The change in volume per atom was to come to 1.98 %, within 0.20 %, for one of 13 selenium-doped crystals. The candidates were calculated singly with r2SCAN in the unnamed plane-wave code.

The table below lists the distance to the site's neighbours of each candidate, taken from earlier calculations.

```
candidate,crystal structure,defect,mean distance to neighbours (Å)
InAs,zinc blende,"Se-doped, cell of 32 atoms",2.693
AlGa2AsP2,P3m1,"Se-doped, cell of 24 atoms",2.531
ZnS,zinc blende,"Se-doped, cell of 32 atoms",2.427
SrZrO3,Pnma,"Se-doped, cell of 40 atoms",2.503
Mg3BN3,P6_3/mmc,"Se-doped, cell of 56 atoms",2.431
Ga4GeO8,C2/m,"Se-doped, cell of 39 atoms",2.394
MgSiN2,Pna2_1,"Se-doped, cell of 32 atoms",2.312
In2S3,R-3c,"Se-doped, cell of 40 atoms",2.713
ZnSnAs2,I-42d,"Se-doped, cell of 32 atoms",2.645
ZnAl2O4,spinel,"Se-doped, cell of 56 atoms",2.164
AgInTe2,I-42d,"Se-doped, cell of 32 atoms",2.669
CaGe2O5,Pbam,"Se-doped, cell of 32 atoms",2.297
La2CuO4,I4/mmm,"Se-doped, cell of 35 atoms",2.743
```

Earlier results for selenium-doped crystals showed that those with a larger distance to the site's neighbours mostly had a smaller change in volume per atom. This guided the choice of candidates. The calculation for Se-doped ZnSnAs2, taken first, gave 1.17 %. The result was too low. Next came Se-doped AlGa2AsP2, with a smaller distance to the site's neighbours of 2.531 Å, which gave 0.81 %. Against the rule of thumb, Se-doped AlGa2AsP2 took the result further from the target. The distance to the site's neighbours was clearly not the only factor, and the search continued. Since the value fell short of the target, Se-doped ZnS, with its smaller distance to the site's neighbours of 2.427 Å, was taken next, giving 0.95 %. Too low, so the search moved to a smaller distance to the site's neighbours, choosing Se-doped MgSiN2 at 2.312 Å. It gave 5.47 %. A straight line through the last two results put the target at a distance to the site's neighbours of about 2.401 Å. Of the candidates left, Se-doped Ga4GeO8 came nearest, at 2.394 Å, and gave 2.06 %. This was the crystal that was sought, and the search stopped after five runs.